# Tuning the volume per atom of Al3GaO6 (R-3) through the strain along [0001] under uniaxial stress

Here is our question. At which strain along [0001] under uniaxial stress does the volume per atom of Al3GaO6 (R-3) reach 9.237 Å³, within 0.020 Å³? We answer it with PBEsol calculations in VASP. Keep in mind that only a few settings are available. They are -3, -1.5, 0, +1.5 and +3 %.

Let us start with 0 %. The result is 9.433 Å³. The current value is too high. Here the physics helps, since stretching a crystal usually gives it more volume. The next setting is therefore -1.5 %. It gives 9.334 Å³. A linear estimate from the last two runs points to about -3.0 %. We cannot use that exact value. The closest setting is -3 %, and it gives 9.239 Å³. This is within the tolerance. So the search stops here.